For TiH2 (fluorite), at which pressure does the lattice parameter a come to 4.4106 Å within 0.0030 Å? This is settled by PBE calculations in CP2K 2026.2. We can run at 0, 1.5, 3, 4.5 and 6 GPa and at no other settings.

We begin at 4.5 GPa, which gives 4.3842 Å. 1.5 GPa was chosen next because pressure usually shortens the lattice parameters and the last value was too low. It comes out at 4.4126 Å.

Inside the tolerance, so no further runs are needed. Two runs in all. Exactly 4.4106 Å would fall at about 1.71 GPa, interpolating between the runs.